Let us ask at what biaxial strain in the (001) plane the density of states near the Fermi level of CuAuPd4Sn2 (Pmmm) equals 0.50 states/eV per atom, allowing a tolerance of 0.01 states/eV per atom. The answer comes from calculations with LDA, made in SIESTA 5.4.2. For this question the available settings are -4.5, -3, -1.5 and 0 %, and the answer must be drawn from among them.

Starting at 0 %, we find 0.56 states/eV per atom.

The first run used a setting at one end of the available range, and its value came out too high. Only the settings on one side of it therefore remain, and the next is −1.5 %, which gives 0.54 states/eV per atom.

The last two runs, joined by a straight line, point to roughly −4.5 %. At −4.5 %, the nearest available setting, the result is 0.47 states/eV per atom.

A linear estimate from the last two runs places the target near −3.2 %. We take the nearest available setting, −3 %, and obtain 0.50 states/eV per atom.

The target of 0.50 states/eV per atom is thus met within the tolerance, and the search ends.